The pressure at which HgO (C2/c) has a band gap of 1.430 eV (tolerance 0.020 eV) is determined from a series of r2SCAN calculations with VASP. The crystal structures were relaxed beforehand with HSE06+D3. Calculations are available only at 0, 1.5, 3, 4.5 and 6 GPa.

At 0 GPa, the calculation yields 1.664 eV. Run 1 was placed at a boundary setting and returned a value above the target. All remaining candidates lie on one side of it. The next run, at 3 GPa, returned 1.496 eV. The straight line through the previous two results meets the target at roughly 4.2 GPa, so the next run is at 4.5 GPa, the closest setting available. It gives 1.425 eV. The deviation from the target 1.430 eV is within the tolerance, so the search stops here.